Problem: which of 11 single layers has an ionisation energy of 5.862 eV, within 0.070 eV? The ionisation energy is calculated with RPBE in Quantum ESPRESSO, one candidate at a time. All structures come from an earlier relaxation with PBEsol, a different method. Given data: the band gap of every candidate, taken from earlier calculations.

```
candidate,band gap (eV)
ZrHf2Se6,0.5
GaS,2.6
In2Se3,0.5
Bi2Se3,1.0
GeSb2Te4,0.8
Sb2Se3,0.6
PbSb2Te4,0.8
InS,2.1
SnSb2Te4,0.6
GaInS2,2.2
Zr2Hf4Se7S5,0.7
```

Guide for the choice: in earlier results for single layers, the ionisation energy is mostly higher where the band gap is larger.

The first candidate is GaInS2, with an ionisation energy of 6.311 eV. To bring the value down, InS is taken next, since its band gap is smaller (2.1 eV). The result is 6.350 eV. Against the rule of thumb, InS moved the value away from the target. The band gap alone does not decide, and the search goes on. Since the value is too high, the search moves to a smaller band gap. The choice is Bi2Se3 (1.0 eV), which gives 5.840 eV. Match found. The search is complete after three runs.